A value of the share of Si replaced by Ge is looked for at which the lattice parameter c of Si (P6_3/mmc) lies within 0.0100 Å of 6.2716 Å. The calculations are done in CP2K 2026.2 with LDA. It should be kept in mind that runs are possible at 0, 12.5, 50, 87.5 and 100 % and at no other settings.

First, the calculation is run at 100 %, giving 6.5046 Å. The first run was made at an end of the range, and the value obtained was too high. Only the settings on one side therefore remain, so 87.5 % is tried next. It gives 6.4725 Å.

The next setting is found with a straight line through the last two runs, which meets the target at about 9 %. At 12.5 %, the nearest setting available, a value of 6.3027 Å is obtained. The value has moved towards the target, but not far enough. So the setting is moved further in the same direction, to 0 %, where 6.2775 Å is obtained. The difference from the target, 6.2716 Å, is now within the tolerance, so the search can be ended.

In the following table, the runs are shown in the sequence in which they were made.

| share replaced (%) | c (Å) |
|---|---|
| 100 | 6.5046 |
| 87.5 | 6.4725 |
| 12.5 | 6.3027 |
| 0 | 6.2775 |